Finding the share of In replaced by Al that gives In4Sb3N (P-43m) a target mean nearest-neighbour distance

This section searches for the share of In replaced by Al at which In4Sb3N (P-43m) has a mean nearest-neighbour distance of 2.31 Å, within 0.01 Å. The runs use PBEsol in VASP 6.6.1. At present, the runs are limited to 0, 25, 50, 75 and 100 %.

A first calculation at 75 % yields 2.27 Å. Too low so far. A single point cannot tell which way the value moves, so another run is made at 100 %, giving 2.24 Å. Following a straight line through the last two points, the target should be reached near 42 %. At 50 %, the closest available setting, the result is 2.31 Å. Since this lies within the tolerance of the target, no further runs are needed.